The objective was a band gap of 3.2 eV, within 0.1 eV, from one of 15 crystals that contain yttrium. Candidates were calculated one after another in VASP 6.6.1 with PBEsol.

The mean nearest-neighbour distance of each candidate was already known from earlier calculations and is listed below.

| candidate | structure | mean nearest-neighbour distance (Å) |
|---|---|---|
| La2YAlO6 | P3m1 | 2.211 |
| Y3ScO6 | P-3m1 | 2.187 |
| YAl7N8 | Cmmm | 2.009 |
| LuYIn6 | P4/mmm | 3.200 |
| YNbO4 | P2_1 | 2.016 |
| Y2TaNbO8 | Immm | 2.017 |
| Cs2YCuCl6 | Fm-3m | 2.745 |
| LaYBe2O5 | Cc | 1.773 |
| Y6AlInN8 | C2/m | 2.325 |
| Y2Sc6AlGaN10 | P1 | 2.167 |
| YZnAgP2 | P3m1 | 2.541 |
| Y2AlGa3N6 | P3m1 | 2.181 |
| YGeSbS4 | I-4m2 | 2.682 |
| Y3Mg2In | P-3m1 | 3.182 |
| Y3Sc2InAs6 | P3m1 | 2.788 |

Among crystals that contain yttrium, earlier data showed mean nearest-neighbour distance and band gap mostly moving in opposite directions: a larger mean nearest-neighbour distance usually meant a smaller band gap. Candidates were picked accordingly.

1. The first candidate was YGeSbS4, with a band gap of 0.0 eV.
2. The value was below the target. YAl7N8 followed, with a smaller mean nearest-neighbour distance of 2.009 Å, and yielded 3.1 eV.

The result met the target of 3.2 eV within the tolerance, so this was the crystal being sought.